Finding the pressure that gives LuNbO4 (P-4m2) a target density

At which pressure does the density of LuNbO4 (P-4m2) come to 8.16 g/cm³, within 0.02 g/cm³? Calculations with PET-OMat-S in UPET 0.3.1 answer this. The data set covers 0, 2.5, 5, 7.5 and 10 GPa and no intermediate settings.

The first run, at 10 GPa, gives 8.48 g/cm³. The value so far is too high. Since pressure raises the density, the next run uses 5 GPa, which gives 8.27 g/cm³. Following a straight line through the last two points, the target should be reached near 2.4 GPa. At 2.5 GPa, the closest available setting, the result is 8.16 g/cm³. This is within the tolerance, so the search ends here.